The task is to determine the share of As replaced by Sb that brings the lattice parameter a of AlAs (NiAs type) to 4.0532 Å, allowing a deviation of 0.0200 Å. Each run is an OFR2 calculation in VASP. Consider only 0, 33.3, 66.7, 83.3 and 100 %, since runs at any other setting are not possible here.

Start with 0 %. The result is 3.7488 Å. At the outermost setting the value is too low. The remaining candidates all lie on one side, and the next is 33.3 %. This run gives 3.8755 Å. A straight line through the last two runs reaches the target at about 80 %. The nearest available setting is 83.3 %, which gives 4.0395 Å. The result is within the tolerance of the target value, so no further run is needed. The search took three runs.